## A search by defect formation energy among point defects in crystals that contain indium

Calculations with r2SCAN in VASP 6.6.1, one candidate at a time, should find which of 11 point defects in crystals that contain indium has a defect formation energy of 5.8 eV within 0.2 eV. Earlier calculations give the outward shift of the neighbours of each candidate, as the following table lists.

| candidate | crystal structure | defect | mean outward shift of neighbours (Å) |
|---|---|---|---|
| ScInO3 | R3m | O vacancy (site 1 of 3), cell of 34 atoms | 0.0 |
| ScInN2 | Pmm2 | N vacancy (site 2 of 6), cell of 23 atoms | 0.0 |
| AlGaInAs3 | Imm2 | Al vacancy, cell of 29 atoms | -0.2 |
| GaInSeS | – | S vacancy, sheet, cell of 35 atoms | -0.2 |
| ScAl2InN4 | P3m1 | N vacancy (next to 3 Al and 1 In), cell of 31 atoms | 0.0 |
| MgZrInC | P-6m2 | Zr vacancy, cell of 31 atoms | 0.1 |
| AlGa2InAs4 | Pm | Al vacancy, cell of 31 atoms | -0.2 |
| Al2InP3 | Pmm2 | P vacancy (site 3 of 4), cell of 23 atoms | -0.2 |
| Ga2In3Sb2As3 | R3m | In vacancy (next to 1 As and 3 Sb), cell of 29 atoms | -0.5 |
| AlIn5N6 | P3m1 | In vacancy (site 2 of 5), cell of 35 atoms | 0.2 |
| Ga5In3N8 | P3m1 | Ga vacancy (site 1 of 5), cell of 47 atoms | 0.3 |

The choice follows a trend from earlier results for point defects in crystals that contain indium: those with a larger outward shift of the neighbours mostly have a higher defect formation energy.

We begin with the N vacancy in ScAl2InN4 and obtain 4.8 eV. Too low, so we pick a crystal with a larger outward shift of the neighbours, namely the Zr vacancy in MgZrInC at 0.1 Å. It yields 5.7 eV. This value meets the target of 5.8 eV, so the search has found its crystal.